## Tuning the volume per atom of GaIn3Se3S (P3m1) by adjusting the biaxial strain in the (0001) plane

For GaIn3Se3S (P3m1), the aim is a volume per atom of 28.02 Å³ within 0.06 Å³. The biaxial strain in the (0001) plane is varied, and each setting is calculated with PBE+D3(BJ) in VASP. Only the settings -1.5, -0.75, 0, +0.75 and +1.5 % were available for the runs.

At 0 %, the starting point, the result is 27.44 Å³. Because stretching a crystal usually gives it more volume, a result that is too low tells us which side of the range to try next. We therefore choose +0.75 % and obtain 27.72 Å³. From a straight line through the latest two values, the target falls at roughly +1.55 %. Running the nearest setting, +1.5 %, gives 27.99 Å³. This lies within the tolerance, which completes the search.